Finding the thickness of a film with (001) faces that gives Co (fcc) a chosen mean nearest-neighbour distance

The thickness of a film with (001) faces is varied until the mean nearest-neighbour distance of Co (fcc) comes to 2.38 Å, within 0.01 Å. The runs use PBE in VASP. Only 3.5, 8.8, 14.1 and 19.4 Å are possible as settings for the runs.

The search starts at 14.1 Å. The result is 2.46 Å. The value is too high. With only one run the direction is unknown, so the next run is at 8.8 Å. It gives 2.45 Å. The target is still ahead in the same direction. The next run is at 3.5 Å. It gives 2.37 Å. That lies within the tolerance around the target of 2.38 Å. The search stops here.